The elastic constant C11 of 10 crystals of space group I-4m2 that contain germanium is calculated one candidate after another with PBEsol in Quantum ESPRESSO, until one is within 9.00 GPa of 234.06 GPa. Values of the formation energy from earlier calculations are available for the candidates and are summarised below.

```
candidate	formation energy (eV/atom)
ZrGeO4	-2.525
PdSiGe	-0.017
ZrHfSiGeO8	-2.943
PdPtGe	-0.451
SiGe9	0.010
LaNbGe2O8	-2.305
SiGeSn2O8	-1.883
Ti2SiGeO8	-2.594
LaNbSiGeO8	-2.580
ZrSiGeSnO8	-2.414
```

The choice was guided by earlier results for crystals of space group I-4m2 that contain germanium, in which a higher formation energy mostly comes with a lower elastic constant C11. The search begins with LaNbGe2O8, which gives 307.41 GPa. The result is too high, so a crystal with a higher formation energy is chosen next: PdPtGe, with -0.451 eV/atom. It gives 229.04 GPa. The result matches the target of 234.06 GPa, so this is the crystal sought. The search took two runs.